Goal: a Debye temperature of 175.58 K, within 7.00 K. Candidates: 9 crystals that contain fluorine. Method: CHGNet 0.3.0 in the chgnet package, one candidate per run.

The mean atomic mass of each candidate is already known:

```
candidate                  mean atomic mass (u)
MnIn2F4 (I4/mmm)                          51.51
K2NaScF6 (Fm-3m)                          26.01
K2NiF6 (Fm-3m)                            27.88
K2SnF6 (P-3m1)                            34.54
K2NaAlF6 (Fm-3m)                          24.22
CsMnF3 (cubic perovskite)                 48.97
Tl2SnF6 (P-3m1)                           71.27
CoNiF4 (Cmmm)                             32.27
ZnF2 (Pbcn)                               34.46
```

The rule for crystals that contain fluorine is simple. A higher mean atomic mass mostly comes with a lower Debye temperature. So mean atomic mass guides the search.

CoNiF4 is calculated first. Its Debye temperature is 326.68 K.

The result is above the target. We pick a crystal with a higher mean atomic mass. This is MnIn2F4, at 51.51 u. It gives 176.38 K.

The result meets 175.58 K. This is the crystal we sought, found after two runs.